## Screening crystals of space group C2 that contain selenium by mean nearest-neighbour distance

We search among 12 crystals of space group C2 that contain selenium for one with a mean nearest-neighbour distance of 2.732 Å within 0.020 Å, computing one candidate after the other with r2SCAN+D3(BJ) in the unnamed plane-wave code. The table below lists the known mean atomic mass of each candidate.

\begin{tabular}{lr}
\hline
candidate & mean atomic mass (u) \\
\hline
AsSe2 & 77.62 \\
TeSe & 103.29 \\
ZrHf2Te2Se2S2 & 102.83 \\
In2Cu2SeS3 & 66.49 \\
BaNaAgSnSe4 & 87.85 \\
GaAg2BSe2S2 & 64.79 \\
Te2Se & 111.39 \\
Te5Se & 119.50 \\
InPSe2S2 & 61.31 \\
TeSe5 & 87.08 \\
ScPSe2S2 & 49.67 \\
GaPSe2S2 & 53.79 \\
\hline
\end{tabular}

Among crystals of space group C2 that contain selenium, a higher mean atomic mass mostly goes with a larger mean nearest-neighbour distance, according to earlier results. This guides our choice of candidates.

A first calculation for ScPSe2S2 yields 2.171 Å.

That is too low, so we take a crystal with a higher mean atomic mass: Te2Se, with 111.39 u. It gives 2.634 Å.

Since the value is too low, we choose Te5Se, with a higher mean atomic mass of 119.50 u, and obtain 2.733 Å.

This meets the target 2.732 Å, so this crystal is the one we look for. The search ends after three runs.